Finding the biaxial strain in the (100) plane that gives Ta2MoO8 (Cmm2) a chosen mean nearest-neighbour distance

The aim is to find the biaxial strain in the (100) plane that brings the mean nearest-neighbour distance of Ta2MoO8 (Cmm2) to 1.865 Å, to within 0.001 Å. Each run is a calculation with r2SCAN in VASP. Calculations are available only at 0, +0.8, +1.6 and +2.4 %.

At +1.6 %, the first calculation gives 1.869 Å. As the value exceeds the target and the direction is not yet known, the next run is at +2.4 %. It gives 1.865 Å. That is close enough to the target of 1.865 Å, and the search stops here.